This search determines the strain along [11-20] under uniaxial stress that brings the band gap of BeO (wurtzite) to 7.306 eV (tolerance 0.010 eV). Each run is a PBEsol calculation in VASP 6.6.1. Runs are available only at 0, +1, +2 and +3 %.

The search starts at 0 %, where the value is 7.469 eV. The starting run, at the edge of the range, returned a value above the target. This leaves settings on a single side. The run with +2 % follows and yields 7.309 eV. This is within the tolerance, and the search ends.